# Reaching a chosen lattice parameter c in InCdCuO3 (P3m1) by adjusting pressure

Calculations with PBEsol in Quantum ESPRESSO are used to determine the pressure at which the lattice parameter c of InCdCuO3 (P3m1) comes to 7.5625 Å, within a tolerance of 0.0300 Å. A run is possible at each of 0, 5, 10, 15 and 20 GPa, and these are the only settings we can use.

The search opens with a run at 0 GPa, and the result is 7.7319 Å. The result up to this point is too high. It is known that pressure usually shortens the lattice parameters, so the setting has to be shifted accordingly, and with 5 GPa the calculation gives 7.5741 Å. The result is close enough to the target value of 7.5625 Å to fall within the tolerance, and the search is complete after two runs.